## Finding the biaxial strain in the (001) plane at which KSbS2 (C2/c) reaches the wanted in-plane stress

The question is at which biaxial strain in the (001) plane the in-plane stress of KSbS2 (C2/c) reaches -0.397 GPa, within 0.070 GPa. I answer it with PBEsol calculations in VASP. I can run the calculations at -2, -1, +1 and +2 % and at no other settings.

My first run is at +1 %. It gives 0.316 GPa. At this point the result is too high, and more stretching needs more tensile stress. That points to -2 %, and the run there gives -0.795 GPa.

Going by a straight line through the last two points, the target lies at about -0.9 %. So I take -1 %, the nearest setting, which gives -0.371 GPa. That result is close enough to -0.397 GPa, and the search ends after three runs.

You can find every run from above in this table, kept in the order in which I made them.

| strain (%) | in-plane stress (GPa) |
|---|---|
| 1 | 0.316 |
| -2 | -0.795 |
| -1 | -0.371 |